Using PBE in VASP 6.6.1, runs on Zr2TiO6 (P-3m1) are made at several values of pressure until the minimum direct gap comes to 2.051 eV, within 0.006 eV. Calculations could be carried out only at the following settings: 0, 3, 6 and 12 GPa.

A first calculation was made at 12 GPa. It gave 2.123 eV. Because the first run was made at the extreme setting and its result was too high, the search can proceed in one direction only. The run at 6 GPa followed and gave 2.068 eV.

The last two results, joined by a straight line, indicate roughly 4.1 GPa. At 3 GPa, the closest setting, the result was 2.038 eV. No available setting gives a result within the tolerance. The two settings on either side of the target of 2.051 eV are 3 GPa and 6 GPa, and the closer of them is 3 GPa, which gave 2.038 eV. Linear interpolation between their results indicates a setting of about 4.3 GPa.